### Zr2TiPb3O9 (Cmmm): adjusting pressure to reach a given lattice parameter b

At what pressure does Zr2TiPb3O9 (Cmmm) have a lattice parameter b of 17.083 Å, to within 0.020 Å? I find out with calculations in VASP 6.6.1, using r2SCAN+rVV10. The available settings are limited to 0, 3, 6 and 12 GPa. No other settings can be run.

I start at 0 GPa and obtain 17.439 Å. So far the result is too high. It is known that pressure usually shortens the lattice parameters. This points me to 6 GPa, and that run gives 17.246 Å. From the last two runs, a straight line points to about 11.1 GPa. At 12 GPa, the nearest available setting, the result is 17.086 Å. The result falls inside the tolerance, and I stop the search at this point.